MnB2 (R-3m): matching a target lattice parameter b by varying the share of Mn replaced by W

We searched for the share of Mn replaced by W that gave MnB2 (R-3m) a lattice parameter b of 2.883 Å, within 0.007 Å. The calculations used SevenNet-l3i5 in SevenNet. We could run the calculations at 0, 50, 75 and 100 % and at no other settings.

At 100 %, the first run gave 3.028 Å. The first run sat at the edge of the available settings, and its value came out too high. That left one side to search. 50 % came next and gave 2.974 Å. That moved toward the target, but too little. We went further, to 0 %. It gave 2.884 Å. This was within the tolerance. The search stopped.